My aim in this section is to find the pressure at which HgPbTe2 (R-3m) attains a density of 9.715 g/cm³, to within 0.030 g/cm³. The calculations were done with PET-OMAD-S, using UPET. The available data are limited to the settings 0, 1, 2 and 3 GPa.

A first calculation at 0 GPa yields 9.174 g/cm³. It is known that pressure raises the density. With the current value too low, this points me towards 1 GPa, where the result is 9.371 g/cm³. On a linear estimate from the last two runs, the target lies at about 2.7 GPa. The next run was therefore at 3 GPa, which is as close as the settings allow, and it gives 9.696 g/cm³. This lies within the tolerance of the target, so I end the search here, after three runs.